Calculations with PET-OMat-S in UPET 0.3.1 were used to establish at which strain along [110] under uniaxial stress the density of SrRuO3 (I4/mcm) comes to 6.299 g/cm³, with a tolerance of 0.004 g/cm³. The runs are restricted to the settings 0, +1, +2 and +3 %.

At +3 %, the first calculation yielded 6.240 g/cm³. Because stretching a crystal usually lowers its density, a result that is too low indicates on which side the next setting lies. +2 % was therefore run, giving 6.269 g/cm³. Joining the last two results by a straight line puts the target at roughly +1.0 %. At +1 %, the nearest available setting, the result was 6.298 g/cm³. The required value of 6.299 g/cm³ is reproduced within the tolerance. No further settings were tried.